The task is to find, among 8 crystals that contain tantalum, a crystal with a volume per atom of 12.378 Å³, within 0.200 Å³. Candidates are calculated one after another with LDA in GPAW 26.7.0. The table below lists the candidates together with their mean atomic mass, which is already known.

```
candidate              mean atomic mass (u)
TaAlCuPt (F-43m)                      116.6
TaAlSiGeO8 (I-4m2)                     36.4
TaRuSb (half-Heusler)                 134.6
TaMoP2Cl2 (P-6m2)                      68.3
TaBeSi (P6_3/mmc)                      72.7
SrTaSeO2 (P4/mmm)                      75.9
TaNbCo5Ru (Pmm2)                       83.7
Hf2TaWO8 (Cmmm)                        70.8
```

The choice is guided by earlier results for crystals that contain tantalum, which show that those with a higher mean atomic mass mostly have a larger volume per atom.

Starting with TaRuSb, the volume per atom is found to be 18.675 Å³. The result exceeds the target. The next candidate therefore has a lower mean atomic mass: Hf2TaWO8 (70.8 u), which gives 11.679 Å³. From the last two results, a linear estimate places the target near a mean atomic mass of 77.2 u. SrTaSeO2, with 75.9 u, is the nearest candidate left and gives 16.516 Å³. The value is above the target, which points to a lower mean atomic mass. Accordingly, TaBeSi (mean atomic mass 72.7 u) is calculated and gives 12.346 Å³. Since this is within the tolerance, this crystal is the one that was looked for.